Goal: a formation energy of -1.22 eV/atom, within 0.10 eV/atom, among 15 crystals of three elements. The formation energy comes from AM05 calculations in Quantum ESPRESSO, one candidate at a time. Each candidate's mean atomic mass is already available and appears in the table below.

| candidate | mean atomic mass (u) |
|---|---|
| VFeSb (half-Heusler) | 76.2 |
| InAgO (P4/mmm) | 79.6 |
| Rb2PtGe2 (P-3m1) | 102.3 |
| InHgO (P4/mmm) | 110.5 |
| Zr2RuSi (P6_3/mmc) | 77.9 |
| TaNbN2 (P-6m2) | 75.5 |
| Al2NiAg (P-6m2) | 55.1 |
| ZrTiO4 (F-43m) | 33.8 |
| NbMn2Al (Heusler) | 57.4 |
| YGaN2 (P-4m2) | 46.7 |
| MgZnO2 (R-3m) | 30.4 |
| Al2CO (I-42d) | 20.5 |
| ScAlO3 (R-3) | 24.0 |
| ZnSiN2 (P3m1) | 30.4 |
| TaNbC (P3m1) | 95.3 |

Earlier results for crystals of three elements show that those with a higher mean atomic mass mostly have a higher formation energy. This guides the choice of the next candidate. First candidate: TaNbC, with a formation energy of -0.61 eV/atom. That is too high, so the next candidate should have a lower mean atomic mass: Zr2RuSi, with 77.9 u. It gives -0.26 eV/atom. Zr2RuSi does not follow the rule of thumb: its result moved away from the target. So mean atomic mass is not the whole story. The search goes on. Since the value is too high, a lower mean atomic mass is needed. Al2NiAg has 55.1 u and gives -0.27 eV/atom. Since the value is too high, a lower mean atomic mass is needed. ZnSiN2 has 30.4 u and gives -0.51 eV/atom. Above target. The next choice is Al2CO, with a lower mean atomic mass of 20.5 u, giving -1.15 eV/atom. So this is the crystal that fits the target of -1.22 eV/atom. The search ends after five runs.